The target is a density of 9.110 g/cm³ ± 0.009 g/cm³ for YZrHf2 (P-6m2). The pressure is varied, and each setting is evaluated with PET-MAD-S 1.6 in UPET. Runs can be carried out at 0, 0.5, 1 and 1.5 GPa and at no other settings.

The first run, at 1.5 GPa, gave 9.237 g/cm³. As the result is too high and pressure raises the density, the search was moved accordingly. With 0.5 GPa, 9.111 g/cm³ was obtained. The target of 9.110 g/cm³ is thereby met within the tolerance, and the search was stopped.